Which of these 17 crystals that contain antimony has a maximum zone-centre phonon frequency without LO shift of 306.41 cm⁻¹, within 9.00 cm⁻¹? We calculate the maximum zone-centre phonon frequency without LO shift for one candidate at a time, using PET-MAD-S 1.6 in UPET 0.3.1.

From earlier calculations we already know the mean nearest-neighbour distance of each candidate. Here they are:

```json
[
  {"candidate": "Pb2SbCl (P3m1)", "mean nearest-neighbour distance (Å)": 3.06},
  {"candidate": "SrPtSb (P-6m2)", "mean nearest-neighbour distance (Å)": 2.90},
  {"candidate": "In4Sb3P (P-4m2)", "mean nearest-neighbour distance (Å)": 2.74},
  {"candidate": "LiSbS2 (R3m)", "mean nearest-neighbour distance (Å)": 2.43},
  {"candidate": "Ga3SbAsP (Imm2)", "mean nearest-neighbour distance (Å)": 2.46},
  {"candidate": "Al2GaInSb4 (R3m)", "mean nearest-neighbour distance (Å)": 2.68},
  {"candidate": "Ga5SbAs3P (Cm)", "mean nearest-neighbour distance (Å)": 2.44},
  {"candidate": "InAlSb2 (P3m1)", "mean nearest-neighbour distance (Å)": 2.73},
  {"candidate": "Ga2B3Sb2N3 (Cm)", "mean nearest-neighbour distance (Å)": 1.75},
  {"candidate": "InAu3Sb2 (I4/mmm)", "mean nearest-neighbour distance (Å)": 2.80},
  {"candidate": "Na3Sb (P6_3/mmc)", "mean nearest-neighbour distance (Å)": 3.11},
  {"candidate": "AlGa2SbAs2 (Imm2)", "mean nearest-neighbour distance (Å)": 2.50},
  {"candidate": "In3SbAsP (P3m1)", "mean nearest-neighbour distance (Å)": 2.63},
  {"candidate": "InCu2Sb (P-6m2)", "mean nearest-neighbour distance (Å)": 2.60},
  {"candidate": "Ga4SbAsP4 (R3m)", "mean nearest-neighbour distance (Å)": 2.40},
  {"candidate": "In5SbP4 (Imm2)", "mean nearest-neighbour distance (Å)": 2.58},
  {"candidate": "Tl2BiSbTe4 (C2/m)", "mean nearest-neighbour distance (Å)": 3.19}
]
```

Earlier results tell us something useful about crystals that contain antimony: when the mean nearest-neighbour distance is larger, the maximum zone-centre phonon frequency without LO shift is mostly lower. This guides which candidate we pick.

We start with In4Sb3P. Its maximum zone-centre phonon frequency without LO shift comes out as 274.23 cm⁻¹. That is too low, so next we try a crystal with a smaller mean nearest-neighbour distance: Al2GaInSb4, whose mean nearest-neighbour distance is 2.68 Å. It gives 319.34 cm⁻¹. Too high. So we look for a larger mean nearest-neighbour distance and choose InAlSb2, at 2.73 Å. Its result is 310.07 cm⁻¹. That is the crystal we wanted. The search ends here.